### The Young's modulus of crystals that contain tungsten: a targeted search

This protocol describes a search through 15 crystals that contain tungsten for a Young's modulus of 109.5 GPa, within 10.0 GPa. The candidates are calculated one by one with UPET 0.3.1 at the PET-MAD-S 1.6 level.

Earlier calculations already give the volume per atom for every candidate. These values are collected in the following table.

```
candidate          volume per atom (Å³)
TiWSn4 (Fdd2)                      21.2
TiWCN (R3m)                        10.1
AlGaW2B2 (C2/m)                    11.5
VW2CN2 (Cm)                         9.8
W2MoSi3Ge3 (Cm)                    14.2
CsW2S6 (Fd-3m)                     27.0
V2W (cubic Laves)                  14.0
TiWC2 (Pmm2)                       10.5
TaW3 (Fm-3m)                       16.4
HfW2MoN4 (P-3m1)                   10.4
AgRu2W (Heusler)                   14.7
AlW2N (P6_3/mmc)                   12.6
W2MoO9 (P-3m1)                     13.7
Ta2W2CN3 (Fmm2)                    10.6
TiW2CN2 (P-6m2)                    10.1
```

To guide the choice, we rely on a trend seen in earlier results for crystals that contain tungsten: where the volume per atom is larger, the Young's modulus is mostly lower. For TiW2CN2, the first candidate, the Young's modulus is 475.7 GPa. That is too high, so a crystal with a larger volume per atom is next: CsW2S6, with a volume per atom of 27.0 Å³. It gives 108.9 GPa. Hence this crystal is the one we set out to find, and the search ends.